## Setting the density of GaIn3Te4 (P3m1) by variation of biaxial strain in the (0001) plane

For GaIn3Te4 (P3m1), the biaxial strain in the (0001) plane is varied until the density comes to 5.85 g/cm³ within 0.02 g/cm³. Method: PBE+D3(BJ), program: GPAW 26.7.0. No settings other than -3, -2, -1 and 0 % can be run.

Run 1, at 0 %: 5.74 g/cm³. Result so far: too low. It is known that stretching a crystal usually lowers its density. Accordingly, −2 % was run next and gave 5.90 g/cm³.

The linear estimate is about −1.4 %. Nearest setting: −1 %. Result: 5.82 g/cm³. No available setting reaches 5.85 g/cm³ within the tolerance. The target falls between the results at −2 % and −1 %, two neighbouring settings. Of these, −1 % is closer, with 5.82 g/cm³. A linear estimate between the two results places the target at about −1.4 %.